Among 11 crystals of space group P4/mmm that contain oxygen, the one with a shear modulus of 62.6 GPa, within 2.0 GPa, was sought. The shear modulus was calculated for one candidate at a time at the SevenNet-l3i5 level with SevenNet. For each candidate, the formation energy obtained in earlier calculations is summarized in the table below.

| candidate | formation energy (eV/atom) |
|---|---|
| SrCaRu2O6 | -1.69 |
| BaSrTa2O6 | -2.87 |
| RbNb4O5F | -2.25 |
| Mg2ZrSnO6 | -1.95 |
| Ca6SiSnO2 | -1.55 |
| Y2TiAlO6 | -3.05 |
| LaTi2BiO6 | -2.61 |
| LaLuAl2O6 | -3.22 |
| Ba2TaSnO6 | -2.54 |
| Ba3CdP2O | -1.24 |
| YCd4BiO4 | -1.22 |

Earlier results for crystals of space group P4/mmm that contain oxygen show that those with a higher formation energy mostly have a lower shear modulus. This trend was used to guide the choice of candidates.

Initially, Ba3CdP2O was calculated, and its shear modulus was found to be 13.1 GPa. The value being below the target, the next candidate was Ba2TaSnO6, which has a lower formation energy (-2.54 eV/atom). It gave 77.7 GPa. A straight line through the last two results put the target at a formation energy of about -2.24 eV/atom. Of the candidates left, RbNb4O5F came nearest, at -2.25 eV/atom, and gave 73.5 GPa. Fitting a straight line to the last two results pointed to a formation energy of about -1.50 eV/atom. Next was Ca6SiSnO2, with -1.55 eV/atom, the nearest available. Result: 34.8 GPa. According to a linear estimate, the target corresponded to a formation energy of about -2.05 eV/atom. The next candidate was Mg2ZrSnO6 (-1.95 eV/atom), which gave 62.8 GPa. Agreement within the tolerance was thereby obtained, and the search among the crystals was ended after five runs.